### Matching a target maximum zone-centre phonon frequency without LO shift within crystals of space group I-42m

The aim was to identify which of 11 crystals of space group I-42m had a maximum zone-centre phonon frequency without LO shift of 341.5 cm⁻¹ within 7.0 cm⁻¹. Candidates were calculated one after the other with GFN1-xTB in tblite.

Each candidate is listed below together with its known mean atomic mass.

| candidate | mean atomic mass (u) |
|---|---|
| Cu2HgBr4 | 92.5 |
| B4AsP3 | 26.4 |
| Ga4SbAs2P | 72.7 |
| Al4SbAsP2 | 45.8 |
| Ga3AlAs4 | 67.0 |
| In4SbAs2P | 95.2 |
| Si3Ge4Sn | 61.7 |
| Ga4SbAsP2 | 67.2 |
| Si7Sn | 39.4 |
| Al4AsP3 | 34.5 |
| HfNb3S8 | 59.5 |

Earlier results for crystals of space group I-42m showed that those with a higher mean atomic mass mostly had a lower maximum zone-centre phonon frequency without LO shift. This trend guided the choice of candidates.

We began with Ga4SbAsP2, which gave 304.3 cm⁻¹.

Since the value fell short of the target, the next candidate was chosen with a lower mean atomic mass. The calculation for Si3Ge4Sn (61.7 u) yielded 352.7 cm⁻¹.

The result exceeded the target, so a candidate with a higher mean atomic mass was calculated next. For Ga3AlAs4, with 67.0 u, the result was 322.6 cm⁻¹.

The interval from 61.7 u to 67.0 u in mean atomic mass was indicated by the results and the search rule as the location of the wanted crystal. No untried candidate lay within it, so the search was closed. The closest computed value was that of Si3Ge4Sn, 352.7 cm⁻¹.